**Finding the biaxial strain in the (0001) plane at which WS2 (P6_3/mmc) reaches a target density**

We look for the biaxial strain in the (0001) plane that brings the density of WS2 (P6_3/mmc) to 7.541 g/cm³ (tolerance 0.020 g/cm³), using vdW-DF3-opt2 in Quantum ESPRESSO. Runs are possible only at -0.75, 0, +0.75 and +1.5 %.

The first run, at 0 %, gives 7.684 g/cm³.

With the value too high, the search turns to +0.75 %, because stretching a crystal usually lowers its density. The run gives 7.593 g/cm³.

A linear estimate places the target at about +1.18 %. Since +1.5 % is the nearest available setting, the next run uses it and gives 7.504 g/cm³.

The target, 7.541 g/cm³, falls between two neighbouring settings, +0.75 % and +1.5 %. Neither result lies within the tolerance, so no setting fits. +1.5 % comes nearest with 7.504 g/cm³. By linear interpolation, the target corresponds to about +1.19 %.